# Selecting from crystals of space group P-4m2 that contain platinum by bulk modulus

The task is to find, among 8 crystals of space group P-4m2 that contain platinum, the one with a bulk modulus of 239.46 GPa within 6.00 GPa. Calculations with SevenNet-l3i5 in SevenNet treat the candidates one by one.

The table below lists the mean nearest-neighbour distance for each candidate, taken from earlier calculations.

| candidate | mean nearest-neighbour distance (Å) |
|---|---|
| Fe3Ni3Pt2 | 2.58 |
| Y2NiPtSb2 | 2.79 |
| DyLuPt2Bi2 | 2.90 |
| MnFeNi3Pt3 | 2.56 |
| MnCoNi3Pt3 | 2.58 |
| CoNi3PdPt3 | 2.56 |
| FeCoNi3Pt3 | 2.56 |
| Nb6InPt | 2.68 |

The search relies on a trend from earlier results for crystals of space group P-4m2 that contain platinum: where the mean nearest-neighbour distance is larger, the bulk modulus is mostly lower.

The search starts with MnCoNi3Pt3, whose bulk modulus comes out at 211.85 GPa. That is too low, so the next candidate has a smaller mean nearest-neighbour distance: MnFeNi3Pt3, with a mean nearest-neighbour distance of 2.56 Å. It gives 240.75 GPa. With this match, the search concludes after two runs.